Which of 11 sheets that contain tellurium has an ionisation energy of 4.98 eV, within 0.04 eV? The ionisation energy is calculated with PW91 in GPAW, one candidate at a time. The crystal structures were relaxed beforehand with PBE.

The following values of band gap come from earlier calculations on the candidates.

```
candidate     band gap (eV)
Sb2Te3                  0.7
Ge4TeSe3                1.0
Ge2TeSe                 1.0
GaBi2SbTe6              0.2
BiSbTe2Se               0.7
GeTe                    0.9
SnSb2Te4                0.6
SnBiSbTe4               0.7
Ga2BiSbTe6              0.6
Ge2SnSb6Te12            0.7
InBiTe2Se               0.4
```

In earlier results for sheets that contain tellurium, those whose band gap is larger mostly have a lower ionisation energy. The selection follows this rule, restricted to sheets that contain tellurium. SnSb2Te4 comes first and gives 5.03 eV. The result exceeds the target. Next is Sb2Te3, whose band gap is larger at 0.7 eV, and it gives 4.99 eV. With this result the crystal meets the target of 4.98 eV, after two runs in all.